Searching films with (010) faces for a target density of states near the Fermi level

The task is to find, among 11 films with (010) faces, one with a density of states near the Fermi level of 0.517 states/eV per atom within 0.030 states/eV per atom. Candidates are calculated one after another using r2SCAN in the unnamed code. Earlier calculations give the mean nearest-neighbour distance of each candidate, as listed in the table below.

```
candidate         crystal structure                     film  mean nearest-neighbour distance (Å)
Th2SiGe(010)                 Pmc2_1                    5.9 Å                                2.826
Co2NF(010)                     C2/m                    5.7 Å                                1.845
Zr3TiN2(010)                   Amm2                   15.4 Å                                2.177
WP2(010)                     Cmc2_1                   16.7 Å                                2.274
TiSiGe(010)                    Fdd2                   10.8 Å                                2.564
Co2NiPtSi4(010)                   –  12 Å, Ni at the surface                                2.264
Th3ZrSi2Ge2(010)                  –  12 Å, Zr at the surface                                2.801
Rh2SiGe(010)                 Pmc2_1                    6.4 Å                                2.311
HfTa2NbC4(010)                 C2/m                    6.3 Å                                2.111
NiSb2(010)                     Pnnm                    6.3 Å                                2.496
LuRuB4(010)                    Pbam                    5.7 Å                                1.913
```

Previous work on films with (010) faces shows that a larger mean nearest-neighbour distance mostly comes with a higher density of states near the Fermi level, which gives us a sensible order in which to try the candidates. For NiSb2(010), the first candidate, the calculated density of states near the Fermi level is 0.821 states/eV per atom. The result is above the target, so we move to a crystal with a smaller mean nearest-neighbour distance. We choose HfTa2NbC4(010) (2.111 Å), which gives 0.412 states/eV per atom. The last two results, joined by a straight line, point to a mean nearest-neighbour distance near 2.210 Å. We therefore try Zr3TiN2(010) (2.177 Å), the nearest remaining candidate, and obtain 0.699 states/eV per atom. Over three runs, no crystal matched. Taking the results and the search rule together, the mean nearest-neighbour distance of the crystal sought ought to lie between 2.111 Å and 2.177 Å. No candidate left untried has a value in that range, so the search ends here. The best result was 0.412 states/eV per atom, for HfTa2NbC4(010).